## Finding the share of Ni replaced by Co at which Al4Ni3Pt (P4/mmm) reaches a target volume per atom

At which share of Ni replaced by Co does the volume per atom of Al4Ni3Pt (P4/mmm) reach 12.73 Å³, within 0.02 Å³? This question is answered by calculations with SevenNet-l3i5 in SevenNet 0.13.0. Only the settings 0, 33.3, 66.7 and 100 % can be used in the calculations.

A first calculation is made at 66.7 %. The result is 12.50 Å³.

This is too low. Since a single run does not show in which direction to proceed, a second run is made at 100 %. It gives 12.33 Å³.

The last two runs suggest, by a linear estimate, a setting of about 22 %. The closest one available is 33.3 %, and it yields 12.62 Å³.

A straight line through the last two runs reaches the target at about 8 %. The nearest available setting is 0 %, which gives 12.72 Å³.

With this value the target of 12.73 Å³ is met within the tolerance, and the search is finished.